We have 15 crystals that contain fluorine and want one with a minimum direct gap of 1.581 eV, give or take 0.200 eV. The minimum direct gap is calculated with PBEsol, using VASP 6.6.1, for one crystal at a time. The mean atomic mass of all candidates is known beforehand and is given in the table.

```
candidate   structure  mean atomic mass (u)
InF3             P321                 42.95
Mg2SnF6         P-62m                 31.26
Ba2SiGeF12       C2/m                 37.71
BaMgF4           R-3m                 39.60
BiF3        ReO3 type                 66.49
Na2LiInF6       Fm-3m                 28.17
RbIF2            R-3m                 62.59
SrMnSbF        P4/nmm                 70.83
MgZnCd2F8        Immm                 38.87
InHF2          P4/mmm                 38.46
Cs2HF            R-3m                 71.46
InAsF4           Cmmm                 44.29
KCaCO3F         P-6m2                 22.60
Mg3CdF8          Cmmm                 28.11
K2HF           P4/mmm                 24.55
```

Earlier results for crystals that contain fluorine show that those with a higher mean atomic mass mostly have a smaller minimum direct gap. We use this to guide the choice.

The search starts at KCaCO3F, and the minimum direct gap we obtain is 4.389 eV. To bring the result down, we pick a crystal with a higher mean atomic mass, namely InAsF4 at 44.29 u. The calculation gives 1.457 eV. This result agrees with 1.581 eV within the tolerance, and the search ends with this crystal after two runs.